The question was which of 15 crystals of space group P-3m1 reaches a minimum direct gap of 10.5 eV within 0.1 eV, and we answered it by calculating one candidate at a time with HSE06 in VASP. All structures were relaxed with PBE+D3(BJ) before these calculations. The mean atomic mass, already known for every candidate, is listed below.

```
candidate  mean atomic mass (u)
MgB2F8                     18.0
GaInTe2                   109.9
HfSnO4                     60.2
Hf2TiS6                    66.4
HfZnAl2O6                  39.4
GaInSe2                    85.6
SiSn3Se8                   84.7
Ti2SnS6                    45.2
Mg3H4Se5                   39.3
Hf2SnSe6                  105.5
Sn2Se3S                    84.4
GaInS2                     62.2
Pt2SnS6                    77.9
Bi2SeS2                   112.2
Al2InN3                    35.1
```

Among crystals of space group P-3m1, a higher mean atomic mass has mostly gone with a smaller minimum direct gap in earlier results, and this guides which candidate to try. Starting with SiSn3Se8, we obtain 1.4 eV. Since the result is too low, we chose MgB2F8, whose mean atomic mass is lower at 18.0 u, and obtained 10.6 eV. The result falls within the tolerance, so this is the crystal the search was looking for.